## A chosen mean nearest-neighbour distance for BaCrO2 (P4/mmm), reached by varying the biaxial strain in the (001) plane

The question is at what biaxial strain in the (001) plane the mean nearest-neighbour distance of BaCrO2 (P4/mmm) equals 2.1799 Å, give or take 0.0020 Å. Each run is a PBE calculation in GPAW. Keep in mind that runs are restricted to -3, -2, -1 and 0 %.

Run one is at 0 % and yields 2.1966 Å. The value so far is too high. Since stretching a crystal usually moves its atoms apart, the next setting to try is −2 %. It gives 2.1664 Å.

A linear estimate from the last two points puts the target near −1.1 %. We run the closest available setting, −1 %, and get 2.1809 Å. With 2.1809 Å at −1 %, the target is met after three runs.